Calculations with MS2 in VASP are used to find the pressure at which FeO (I-4m2) attains a density of states near the Fermi level of 0.48 states/eV per atom, to within 0.01 states/eV per atom. A relaxation with LDA preceded these calculations and supplied the crystal structures. Runs can be carried out at 0, 1.5, 3, 4.5 and 6 GPa, and at no other setting.

The opening run is made at 3 GPa and gives 0.40 states/eV per atom.
To learn which way to move from a value below the target, a second calculation is carried out at 1.5 GPa. It gives 0.37 states/eV per atom.
A linear estimate from the last two results places the target near 7.0 GPa. The closest setting available, 6 GPa, yields 0.63 states/eV per atom.
Since the results at 3 GPa and 6 GPa bracket the target, 4.5 GPa is chosen next. The run gives 0.48 states/eV per atom.
This value lies within the tolerance of the target, so the search stops here.